Which of 16 crystals that contain gallium has a maximum zone-centre phonon frequency without LO shift of 253.4 cm⁻¹, within 20.0 cm⁻¹? The maximum zone-centre phonon frequency without LO shift is calculated with PW91 in SIESTA 5.4.2, one candidate at a time. Earlier calculations give the mean nearest-neighbour distance for each candidate, as listed below.

```
candidate  structure  mean nearest-neighbour distance (Å)
GaIn2Sb3        Imm2                               2.7667
GaInSbAs         R3m                               2.6034
GaIn2Sb2P       P3m1                               2.6641
GaAs       rock salt                               2.7142
GaInP2         P-4m2                               2.4650
GaInO3      P6_3/mmc                               2.0253
YGaN2           R-3m                               2.2850
GaBP2            R3m                               2.1169
CaGa2Se4         I-4                               2.5260
GaSb        wurtzite                               2.6967
Ga2SbAs        P-4m2                               2.5803
YGaN2          P-4m2                               2.1013
GaH2F         P4/mmm                               1.7986
AlGaBiSb        P3m1                               2.7329
GaIr       CsCl type                               2.6597
GaN         wurtzite                               1.9734
```

In earlier results for crystals that contain gallium, crystals with a larger mean nearest-neighbour distance mostly show a lower maximum zone-centre phonon frequency without LO shift, and the candidates are chosen accordingly.

1. Starting with GaBP2, the maximum zone-centre phonon frequency without LO shift comes out as 745.1 cm⁻¹.
2. Since the result is too high, CaGa2Se4 is chosen for its larger mean nearest-neighbour distance (2.5260 Å). It gives 255.3 cm⁻¹.

This matches the target of 253.4 cm⁻¹ within the tolerance, and after two runs the crystal sought has been found.